The question was which of 10 crystals of space group P-3m1 had a maximum zone-centre phonon frequency without LO shift of 197 cm⁻¹, within 20 cm⁻¹. I calculated the maximum zone-centre phonon frequency without LO shift for one candidate at a time with LDA in SIESTA 5.4.2. Values of mean nearest-neighbour distance for all candidates were available from earlier calculations, as follows:

\begin{tabular}{lr}
\hline
candidate & mean nearest-neighbour distance (Å) \\
\hline
PtPb2 & 2.77 \\
GaAu2BiO4 & 2.07 \\
TiMoN2 & 2.12 \\
Li2MgO2 & 1.94 \\
Mg3As2 & 2.65 \\
CaMg2Bi2 & 2.96 \\
K2BaS2 & 3.04 \\
PtSb2 & 2.68 \\
Mg3Sb2 & 2.86 \\
Ti3CN2 & 2.10 \\
\hline
\end{tabular}

Among crystals of space group P-3m1, earlier results showed mean nearest-neighbour distance and maximum zone-centre phonon frequency without LO shift mostly moving in opposite directions: a larger mean nearest-neighbour distance usually meant a lower maximum zone-centre phonon frequency without LO shift. This guided the choice.

The search began with TiMoN2, for which I got 643 cm⁻¹.

That was too high, so I took a crystal with a larger mean nearest-neighbour distance next: CaMg2Bi2, with a mean nearest-neighbour distance of 2.96 Å. It gave 241 cm⁻¹.

Since the value was too high, I went for K2BaS2, with a larger mean nearest-neighbour distance of 3.04 Å. It came out at 211 cm⁻¹.

That matched the target of 197 cm⁻¹ within the tolerance, which made this crystal the answer.